Using SCAN in GPAW, I calculate the band gap of 8 crystals of space group Cm one by one until one comes to 2.79 eV, within 0.10 eV. Before these calculations, I relaxed the crystal structures with a different method, PBE.

I list the known mean atomic mass for each candidate here.

```
candidate    mean atomic mass (u)
Si4Sn5C3                     61.8
Al5In2As6P                   60.4
GaInAs2                      83.6
ScAl2GaN4                    28.1
BaSrTi2O6                    41.7
Rb2Na2Se3S3                  55.0
Cs2Rb2Se3S3                  77.0
Si4Ge2Sn3C3                  54.1
```

I choose the candidates using a trend from earlier results: among crystals of space group Cm, the band gap is mostly smaller where the mean atomic mass is higher.

My first calculation is for Rb2Na2Se3S3, which gives 0.54 eV.

This is too low, so I take a crystal with a lower mean atomic mass next: ScAl2GaN4, whose mean atomic mass is 28.1 u. It gives 3.42 eV.

This is too high, so I take a crystal with a higher mean atomic mass next: BaSrTi2O6, whose mean atomic mass is 41.7 u. It gives 2.76 eV.

This is the crystal I was after, which ends the search.